### Adjusting the biaxial strain in the (10-10) plane to reach a target volume per atom in ZnS (P6_3mc)

At which biaxial strain in the (10-10) plane does the volume per atom of ZnS (P6_3mc) come to 20.118 Å³, within 0.030 Å³? This is found out here by a series of calculations with Stillinger-Weber, carried out in LAMMPS. Runs are restricted to a fixed set of settings, namely 0, +1, +2 and +3 %.

First, the calculation is run at 0 %, giving 19.750 Å³. So far the result is too low. It is known that stretching a crystal usually gives it more volume. Accordingly, +2 % is tried next, and 20.108 Å³ is obtained. The required accuracy has been reached, and the search is finished with two runs.